The task is to find the pressure for which the density of ScAl2 (cubic Laves) equals 3.132 g/cm³, allowing 0.010 g/cm³. Runs are done with r2SCAN in GPAW. We are restricted to 0, 3, 6 and 9 GPa. Any other setting cannot be run.

The first calculation, at 0 GPa, comes out at 3.043 g/cm³. The result is too low, and pressure raises the density. Moved to 3 GPa accordingly, which gives 3.135 g/cm³. This is close enough to 3.132 g/cm³, so the search ends here, after two runs.